It is to be determined at which biaxial strain in its plane a mean nearest-neighbour distance of 2.443 Å ± 0.001 Å is obtained for PtSnS4 (single layer). PBE calculations are run in ABINIT for this. No settings other than 0, +0.5, +1 and +2 % are accessible for the runs.

The search is started at 0 %, where 2.439 Å results. Because stretching a crystal usually moves its atoms apart, a value that is too low indicates on which side the next setting should lie. The setting +0.5 % was taken and yielded 2.442 Å. Since the tolerance is satisfied, the search stops at this point, after two runs.